Which of 17 crystals that contain titanium has a volume per atom of 9.0 Å³, within 0.6 Å³? To find out, we calculate the volume per atom with optPBE-vdW in VASP 6.6.1 for one candidate after another.

For all candidates the mean atomic mass is already known. It is listed here.

| candidate | mean atomic mass (u) |
|---|---|
| HfTi3Se8 (P-3m1) | 79 |
| TiAuPd (Cmmm) | 117 |
| Ti6AlNi (Pm-3) | 47 |
| Ti2TaSi4Ge2 (C222) | 59 |
| TiVN2 (R-3m) | 32 |
| ZrTi (P-3m1) | 70 |
| TiCuW (P4/nmm) | 98 |
| TiSn2Se4S2 (P-3m1) | 74 |
| TiAlN2 (R-3m) | 26 |
| TiMo2Se4S2 (P-3m1) | 69 |
| Ti5Se3S (Cm) | 56 |
| Hf3TiSe8 (P-3m1) | 101 |
| TiN (rock salt) | 31 |
| HfTiSe4 (P2/m) | 90 |
| TiPdSiGe (Pmn2_1) | 64 |
| TiMoTe2S2 (P-6m2) | 77 |
| Ti6SiGe2 (P-62m) | 51 |

For crystals that contain titanium, earlier results suggest that a higher mean atomic mass usually comes with a larger volume per atom, and the search follows this. Starting with Ti6SiGe2, we obtain 16.3 Å³. The value is too high, which points to a lower mean atomic mass. The next choice, TiAlN2 at 26 u, yields 9.1 Å³. So this is the crystal that was looked for, and no further candidates need to be checked.